### Finding the right biaxial strain in the (0001) plane for a chosen density of states near the Fermi level in NbMoTeSe3 (P3m1)

For NbMoTeSe3 (P3m1), the aim is a density of states near the Fermi level of 0.552 states/eV per atom, within 0.005 states/eV per atom. The question is what biaxial strain in the (0001) plane gets there, and LDA calculations in GPAW 26.7.0 answer it. Before these calculations, the crystal structures had been relaxed with r2SCAN+D3(BJ). Here the choice is restricted: a run can be set up at -1, 0, +1 and +2 %, but nowhere else.

At 0 %, the starting point, the result is 0.610 states/eV per atom. The value is above the target. With a single point the direction is unclear, so the next run is at -1 %, giving 0.661 states/eV per atom. The last two points, joined by a straight line, suggest about +1.1 %. Taking the nearest setting, +1 %, the result is 0.572 states/eV per atom. The direction was right but the distance was not, so +2 % comes next, with a result of 0.554 states/eV per atom. This lands close enough to the target of 0.552 states/eV per atom, and the search stops there.